Calculations with r2SCAN in VASP 6.6.1 are used to find at which share of Ga replaced by Sn the lattice parameter a of Ga2O3 (C2/m) equals 12.4311 Å, within 0.0200 Å. Calculations are available only at 0, 8.33, 12.5 and 25 %.

The first run, at 0 %, gives 12.2820 Å. The search began at the end of the range of settings, where the result came out too low. This leaves settings on one side only. With 12.5 % the calculation gives 12.4334 Å. The result is within the tolerance, and with that the search is complete after two runs. To hit exactly 12.4311 Å, interpolation between the runs suggests a setting of about 12.31 %.